For ZrTi3NbN5 (I4mm), the biaxial strain in the (001) plane is changed until the volume per atom comes to 10.20 Å³, within 0.05 Å³. Method: PBE. Program: the unnamed code. Runs are available only at -3, -1.5, 0, +1.5 and +3 %.

The search starts at 0 %. The result is 10.42 Å³. The value so far is too high. Since stretching a crystal usually gives it more volume, the next setting is -3 %. It gives 9.95 Å³. A linear estimate from the last two runs puts the target at about -1.4 %. The next run is at -1.5 %, the nearest setting. Result: 10.18 Å³. That is close enough to 10.20 Å³. Search done after three runs.